Adjusting shear strain between [100] and [010] to reach a set minimum direct gap in GaInN2 (Cm)

The aim was to find the shear strain between [100] and [010] at which the minimum direct gap of GaInN2 (Cm) reached 0.40 eV, within 0.01 eV. Calculations with PBE+D3(BJ) in SIESTA 5.4.2 were used to answer this. Only the settings 0, +1.8, +3.6 and +5.4 % were available for the runs.

The search began at 0 %, which gave 0.43 eV. A value that was too high came from the first run, which had used the setting at the end of the range. The search therefore continued with +3.6 % on the only side left, and this run gave 0.35 eV. A straight line through the last two runs reached the target at about +1.3 %. The nearest setting available was +1.8 %, which gave 0.39 eV. This was within the tolerance of the target, and the search ended after three runs.